Finding the pressure that gives TiAlCu2 (Heusler) the wanted minimum optical phonon frequency

So, for TiAlCu2 (Heusler), we're looking for the pressure where the minimum optical phonon frequency comes out at 138 cm⁻¹, within 2 cm⁻¹. Each run is a PET-OMAD-S calculation in UPET 0.3.1. Here the choice is fixed in advance: a run is possible at 0, 4, 8 and 16 GPa and at no other setting.

At 0 GPa, the first calculation comes out at 132 cm⁻¹. Look at where we started: an end of the range, and the value was already too low. Only one direction is left, so we go to 4 GPa, which gives 142 cm⁻¹. No available setting works. The target of 138 cm⁻¹ lies between the results for 0 GPa and 4 GPa, two neighbouring settings, yet both miss the tolerance. Of the two, 4 GPa is closest with 142 cm⁻¹. Drawing a line between them, we would hit the target near 2.4 GPa.